The task is to find the biaxial strain in the (11-20) plane at which Si (P6_3/mmc) has a volume per atom of 19.250 Å³, within 0.050 Å³. Calculations with LDA in ABINIT provide the answer. For this task, you pick your runs from -3.6, -2.4, -1.2 and 0 % and from nothing else.

A first calculation at -2.4 % gives 18.942 Å³. The current value is too low. From physics we know that stretching a crystal usually gives it more volume, so 0 % is the sensible next choice. It yields 19.601 Å³. A straight line through the last two runs reaches the target at about -1.3 %. The nearest available setting is -1.2 %, which gives 19.253 Å³. That meets the target within the tolerance. The search ends here, after three runs.